### Finding the biaxial strain in the (0001) plane that brings Al3B3SbP2N3 (P31m) to a chosen band gap

We look for the biaxial strain in the (0001) plane that brings the band gap of Al3B3SbP2N3 (P31m) to 1.484 eV, within 0.005 eV, using DD-r2SCANH calculations in VASP 6.6.1. A prior relaxation with HSE06 fixes the crystal structures used here. We can compute the crystal only at -0.75, 0, +0.75 and +1.5 %.

The search opens at 0 % with a result of 1.461 eV.

The value falls short, but a single point gives no direction. A second run at −0.75 % yields 1.485 eV. That meets the target of 1.484 eV within the tolerance, so no further runs are needed.